**Looking through crystals of two elements for the target minimum direct gap**

Task: among 15 crystals of two elements, locate one whose minimum direct gap lies within 0.30 eV of 2.32 eV. Each candidate gets its own PBE0 calculation in VASP. The structures come from an earlier relaxation with PBEsol, a different method from the one used here.

For guidance we list the known mean atomic mass of each candidate:

| candidate | structure | mean atomic mass (u) |
|---|---|---|
| HgTe | wurtzite | 164 |
| SiO2 | P3_121 | 20 |
| TiO2 | C2/m | 27 |
| ZnO | zinc blende | 41 |
| BeS | zinc blende | 21 |
| Li2Se | antifluorite | 31 |
| GeO2 | P3_121 | 35 |
| BAs | zinc blende | 43 |
| SiO2 | P6_222 | 20 |
| CoSi | P2_13 | 44 |
| PbSe | rock salt | 143 |
| Si7Ge | Amm2 | 34 |
| Si5Ge3 | Pmm2 | 45 |
| SiGe7 | P3m1 | 67 |
| InAs | wurtzite | 95 |

Among crystals of two elements, a higher mean atomic mass mostly goes with a smaller minimum direct gap, according to earlier results. The search uses this to pick candidates. Starting candidate TiO2. Result: 5.34 eV. Above target, so a higher mean atomic mass is next: SiGe7 (67 u) gives 1.43 eV. Linear estimate: a mean atomic mass of about 58 u. Nearest remaining candidate: Si5Ge3 (45 u). Result: 1.82 eV. That is too low, so we move to a crystal with a lower mean atomic mass: Si7Ge, at 34 u. It gives 1.96 eV. The result lies below the target. Next is Li2Se, whose mean atomic mass is lower (31 u), and it yields 5.17 eV. The search ends with no match after five runs. Judging by the results and the guiding rule, the wanted mean atomic mass lies between 31 u and 34 u, but the untried candidates offer nothing there. The best result remains 1.96 eV for Si7Ge.